# Finding the pressure that gives GaInP2 (Cm) the wanted minimum direct gap

We want to find the pressure at which GaInP2 (Cm) has a minimum direct gap of 1.08 eV, within 0.01 eV. The runs are done with PBE+D3 in SIESTA. Keep in mind that calculations are available only at 0, 0.5, 1, 1.5 and 2 GPa, so the answer has to be one of these settings.

At 0 GPa, the first calculation yields 0.99 eV. A value that is too low at an extreme setting leaves only one direction open. Accordingly, 0.5 GPa was examined next, and it gave 1.04 eV. A linear estimate from the last two points puts the target near 0.90 GPa. We take the closest setting, 1 GPa, and obtain 1.08 eV. That is close enough to the target of 1.08 eV, and the search ends after three runs.

To close, the table shows all runs in the order in which they were made.

```
pressure (GPa)  minimum direct gap (eV)
0                                  0.99
0.5                                1.04
1                                  1.08
```